# Search over the strain along [001] under uniaxial stress for a target volume per atom of Ga3In3Sb5P (Pm)

The question addressed here was at which strain along [001] under uniaxial stress the volume per atom of Ga3In3Sb5P (Pm) would equal 30.37 Å³ to within 0.02 Å³. It was answered with PBEsol calculations in VASP 6.6.1. The grid of settings comprised 0, +0.8, +1.6 and +2.4 % only.

A first calculation was made at 0 % and gave 29.96 Å³. The value obtained so far was too low. Since stretching a crystal usually gives it more volume, the next run used +1.6 %, which gave 30.23 Å³. The straight line through the previous two runs crossed the target at about +2.43 %. At +2.4 %, the setting nearest to this, the value was 30.37 Å³. This agreed with the target of 30.37 Å³ within the tolerance, and no more runs were needed after three runs.

Each calculation reported in this section appears in the table below, in the order in which it was run.

```
strain (%)  volume per atom (Å³)
0                          29.96
1.6                        30.23
2.4                        30.37
```